With PBEsol in CP2K 2026.2, the effective electron mass of 10 crystals that contain antimony is calculated in turn to find one within 0.04 mₑ of 0.30 mₑ. For each candidate, the band gap is known from earlier calculations:

```
candidate            band gap (eV)
Ca2TaSbO6 (I4/m)              1.81
SiSbAsO7 (P6_3)               1.90
Al4SbAs3 (P-43m)              0.67
SnPbSb2Cl2O4 (Amm2)           1.46
BiSbP2O10 (P-1)               1.18
Al4SbAs3 (I-42m)              1.03
Zn2Si2SbAs3 (C2)              0.49
SnSbClO2 (Cmcm)               1.29
Ta3SbN4O4 (Cm)                2.03
BiSbAs2O10 (P-1)              1.03
```

In earlier results for crystals that contain antimony, band gap and effective electron mass mostly rise together, a larger band gap coming with a larger effective electron mass. The next candidate is chosen accordingly.

Calculated first, SiSbAsO7 gives 0.48 mₑ. This is more than the target, which points toward a smaller band gap. Ca2TaSbO6, with 1.81 eV, gives 0.55 mₑ. Ca2TaSbO6 does not follow the rule of thumb: its result is further from the target. Other factors besides the band gap play a part, and the search continues. With the result too high, SnPbSb2Cl2O4 is chosen for its smaller band gap of 1.46 eV. It yields 0.30 mₑ. This is the crystal that was looked for, and the search ends.